This search looks for a volume per atom of 11.21 Å³, within 0.70 Å³, among 8 crystals of space group Aem2. Each candidate is calculated in turn with PET-OMat-S+D3(BJ) in UPET.

The mean atomic mass is already known for every candidate, as listed below.

```
candidate   mean atomic mass (u)
CdCu2SiTe4                 97.25
GaIn3Sb3As                106.80
Bi2SeO5                    72.12
Cu2HgSiTe4                108.27
In4SbAs2P                  95.23
Mg2SiSnN4                  31.43
GaH3NF3                    17.97
Cd2GeSnP4                  67.51
```

In earlier results for crystals of space group Aem2, a higher mean atomic mass usually accompanies a larger volume per atom. Candidates are chosen with this in mind.

The search begins with In4SbAs2P. Its volume per atom is 29.31 Å³. The value lies above the target, so we move to a lower mean atomic mass. GaH3NF3 has 17.97 u and gives 9.22 Å³. Fitting a straight line to the last two results gives a mean atomic mass of about 25.62 u. Of the candidates left, Mg2SiSnN4 lies closest with 31.43 u. The calculation returns 12.25 Å³. A total of three runs did not yield the wanted crystal. The search rule, together with these results, points to a mean atomic mass between 17.97 u and 31.43 u. None of the untried candidates has a mean atomic mass within these bounds. The result closest to the target was that of Mg2SiSnN4, at 12.25 Å³.